Which biaxial strain in the (010) plane gives WMo3Se8 (Pmm2) the wanted mean nearest-neighbour distance

Runs with PBE+D3(BJ) in GPAW 26.7.0 are used to locate the biaxial strain in the (010) plane at which the mean nearest-neighbour distance of WMo3Se8 (Pmm2) equals 2.5175 Å, within 0.0009 Å. The calculations can be done at -1.5, -0.75, 0, +0.75 and +1.5 % and at no other settings.

First run at 0 %: 2.5272 Å.

With the value too high, -0.75 % is taken next, since stretching a crystal usually moves its atoms apart. Obtained: 2.5225 Å.

A linear estimate gives about -1.55 %. Run at -1.5 %, nearest possible: 2.5181 Å.

That meets the target 2.5175 Å within tolerance. Search stopped after three runs.